We seek, among 13 crystals of three elements, a crystal with a transverse speed of sound of 2.10 km/s to within 0.20 km/s. Each candidate is calculated in turn with LDA, using the unnamed code. For each of the candidates, the mean nearest-neighbour distance has been determined in previous calculations. The values are as follows.

```
candidate              mean nearest-neighbour distance (Å)
InMo3S3 (P6_3/m)                                     2.531
Li8SnO6 (P6_3cm)                                     1.909
ScInO3 (R-3)                                         2.053
MgSiO3 (R-3)                                         1.800
LiNiCu2 (P4/mmm)                                     2.450
PtGeAs (half-Heusler)                                2.598
HfWN2 (P-6m2)                                        2.175
ScAlO3 (R-3)                                         1.902
ZnIn2O4 (spinel)                                     2.040
LuTaO4 (Pc)                                          1.942
Si3SnC4 (P-43m)                                      1.925
Cr2Pd5Pt (I4/mmm)                                    2.685
Ba2Se3S (Pc)                                         2.621
```

Earlier results for crystals of three elements show that those with a larger mean nearest-neighbour distance mostly have a lower transverse speed of sound. This guides the choice among the candidates.

For the first candidate, Li8SnO6, the transverse speed of sound is found to be 3.79 km/s.

This is too high, so a crystal with a larger mean nearest-neighbour distance comes next: HfWN2, whose mean nearest-neighbour distance is 2.175 Å. It gives 3.77 km/s.

The value is above the target, and the next candidate is therefore InMo3S3, whose mean nearest-neighbour distance of 2.531 Å is larger. Its result is 2.07 km/s.

This is the crystal that was sought, and the search ends here.